The question here is at which biaxial strain in the (110) plane the minimum direct gap of ScAlN2 (P4/mmm) reaches 1.566 eV, to within 0.004 eV. We answer it with HSE03 calculations in VASP. The geometries used here come from an earlier relaxation with PBEsol. Only the settings -1.6, -0.8, 0, +0.8 and +1.6 % are available for runs.

The search begins with a run at 0 %, giving 1.602 eV. This is above the target. With only one point, the direction is not yet clear, so we try +1.6 % next, which gives 1.620 eV. Since the last step took the result further from the target, we go the other way to -0.8 %. The result is 1.567 eV. This meets the target of 1.566 eV within the tolerance, so no further runs are needed.

Here is the full list of runs from this section, in the order they were run.

```
strain (%)  minimum direct gap (eV)
0                             1.602
1.6                           1.620
-0.8                          1.567
```